Question: which isotropic strain gives Cu3SbS4 (I-42m) a shortest interatomic distance of 2.26 Å, within 0.01 Å? It is answered by runs with PBEsol in the unnamed code. At settings other than 0, +0.75, +1.5, +2.25 and +3 %, no runs are possible.

A first calculation at +0.75 % yields 2.28 Å.

Known from physics: stretching the lattice lengthens the bonds. With the current value too high, the search moves to 0 % and obtains 2.26 Å. The search therefore ends here, after two runs, with a result close enough to 2.26 Å.